# A crystal of the required electron affinity among films with (110) faces

The target was an electron affinity of 4.20 eV, with a tolerance of 0.20 eV, and the candidates were 9 films with (110) faces. Each run used r2SCAN in GPAW and covered a single candidate. Before these calculations, the crystal structures had been relaxed with PBEsol.

The band gap of each candidate was already known from earlier calculations and is listed below.

```
candidate          crystal structure                    film  band gap (eV)
Ti3Sn3Se2S10(110)                  –  8 Å, Se at the surface            0.8
InN(110)                 zinc blende                   7.1 Å            0.8
HfSnS4(110)                        –   8 Å, S at the surface            1.2
RbH(110)                   rock salt                  12.6 Å            2.8
Si3Ge(110)                    Pmn2_1        10.4 Å, H-capped            1.6
CsI(110)                   CsCl type                   6.4 Å            4.2
GaP(110)                 zinc blende                  21.1 Å            1.3
LiAlH4(110)                    P-43m                   8.5 Å            4.2
InP(110)                 zinc blende                  18.7 Å            1.4
```

The choice was guided by earlier results for films with (110) faces: among them, a larger band gap mostly came with a smaller electron affinity.

1. Starting with CsI(110), we found an electron affinity of 1.00 eV.
2. Since the value was below the target, the search moved to a smaller band gap with InP(110), at 1.4 eV, which gave 4.05 eV.

The result was within the tolerance of the target, which identified this crystal as the one sought.